## Finding the share of Hg replaced by Mg that gives ZnHgS2 (R3m) the wanted band gap

Here we search for the share of Hg replaced by Mg that gives ZnHgS2 (R3m) a band gap of 0.8 eV, within 0.1 eV. Each run is a calculation with PBEsol in VASP. The available settings are 0, 25, 50, 75 and 100 %, and runs can only be done at these values.

The calculation at 50 % comes first and gives 1.2 eV. That is too high, and one run alone does not tell us which way to go, so we make a second run at 75 %. It gives 1.8 eV.

A straight line through the last two runs reaches the target at about 33 %. The nearest setting available is 25 %, and it gives 0.8 eV. Good, that lies within the tolerance of the target value. The search ends here.